### Finding the strain along [1-100] under uniaxial stress at which InN (wurtzite) reaches a chosen maximum zone-centre phonon frequency without LO shift

We want to find the strain along [1-100] under uniaxial stress at which InN (wurtzite) has a maximum zone-centre phonon frequency without LO shift of 584.3 cm⁻¹, within 0.4 cm⁻¹. The runs are done with LDA, using CP2K. The calculations are limited to a fixed set of settings, namely -0.75, 0, +0.75 and +1.5 %, and no values in between are available.

A first run at 0 % yields 582.1 cm⁻¹. That is too low, and from one run we cannot tell which way to go. So we try +0.75 % as well, which gives 579.0 cm⁻¹. A linear estimate from the last two runs puts the target at roughly −0.53 %. The nearest setting is −0.75 %, which gives 584.4 cm⁻¹. With this the target of 584.3 cm⁻¹ is reached within the tolerance, and the search ends after three runs.